We want the pressure that brings the lattice parameter c of GeO2 (rutile) to 2.851 Å, give or take 0.002 Å. Calculations with LDA, run in VASP, are used to find it. Worth bearing in mind that runs are limited to 0, 4, 8, 12 and 16 GPa.

Starting at 0 GPa, the result is 2.872 Å. 8 GPa was chosen next because pressure usually shortens the lattice parameters and the last value was too high. It comes out at 2.856 Å.

On a straight line through the last two results, the target would lie at about 10.5 GPa. The nearest setting to hand is 12 GPa. It gives 2.848 Å. Search ends without a match. The target of 2.851 Å falls between the results for 8 GPa and 12 GPa, adjacent settings, and both miss by more than the tolerance. Best available: 12 GPa, giving 2.848 Å. Linear interpolation puts the target at roughly 10.5 GPa.